Exercise: searching crystals of space group P3m1 for a wanted minimum direct gap

Which crystal has a minimum direct gap of 2.23 eV, within 0.10 eV? There are 13 crystals of space group P3m1 to choose from. We calculate the minimum direct gap for one at a time, with HSE06+D3(BJ) in VASP. The atomic positions and cells had already been relaxed with PBE. The table lists the known mean atomic mass of each candidate.

\begin{tabular}{lr}
\hline
candidate & mean atomic mass (u) \\
\hline
Hg5PbSe6 & 140.3 \\
AlIn2As3 & 80.2 \\
Zn6Se5S & 68.3 \\
SiC & 20.0 \\
Mg6Se5S & 47.7 \\
Cd4Hg2Se5S & 106.5 \\
ZnCd2S3 & 64.4 \\
Al3SbAsP & 51.4 \\
Zn2CdTe3 & 104.3 \\
AlIn5As6 & 87.6 \\
AlSb2As3 & 82.5 \\
GaInAs2 & 83.6 \\
Si2PbC3 & 49.9 \\
\hline
\end{tabular}

To choose, we look at earlier results for crystals of space group P3m1. There, a smaller minimum direct gap mostly goes with a higher mean atomic mass. We start with AlIn2As3. The result is 0.76 eV. We are too low. A crystal with a lower mean atomic mass should help. Mg6Se5S has 47.7 u and gives 3.62 eV. A straight line through the last two results puts the target at a mean atomic mass of about 63.5 u. Of the crystals left, ZnCd2S3 comes nearest, with 64.4 u. It gives 2.26 eV. This crystal is the one we were looking for.